# Strain along [100] under uniaxial stress required for a target mean nearest-neighbour distance in BiSeBr (Pnma)

The aim is to find the strain along [100] under uniaxial stress at which BiSeBr (Pnma) has a mean nearest-neighbour distance of 2.8665 Å, to within 0.0004 Å. Calculations were performed with PBE+D3(BJ) using VASP 6.6.1. The search is restricted to the computed settings, namely -1.6, -0.8, 0, +0.8 and +1.6 %.

The run at 0 %, the first of the series, gives 2.8628 Å. The value is too low, and a single point does not indicate the direction of change. A second run at +0.8 % gives 2.8604 Å. A straight line through the last two runs reaches the target at about −1.23 %. The nearest available setting is −1.6 %, which gives 2.8665 Å. The result is close enough to 2.8665 Å, so no further runs are needed. The search took three runs.